The aim is to find the pressure at which the mean nearest-neighbour distance of Ti2SiSnO8 (Pmmm) reaches 1.9176 Å, within 0.0020 Å, using SevenNet-0 calculations in SevenNet. Runs are possible only at the following settings: 0, 4, 8 and 16 GPa.

The search begins at 16 GPa, which gives 1.8757 Å. At present the value is too low. Physics tells us that pressure usually brings the atoms closer together, so 8 GPa comes next. Its result is 1.8963 Å. The linear estimate through the last two points is about -0.3 GPa. At 0 GPa, the nearest setting available, the result is 1.9188 Å. This lies within the tolerance, so the search ends here.

For reference, all runs carried out so far are collected here in the order they were made.

| pressure (GPa) | mean nearest-neighbour distance (Å) |
|---|---|
| 16 | 1.8757 |
| 8 | 1.8963 |
| 0 | 1.9188 |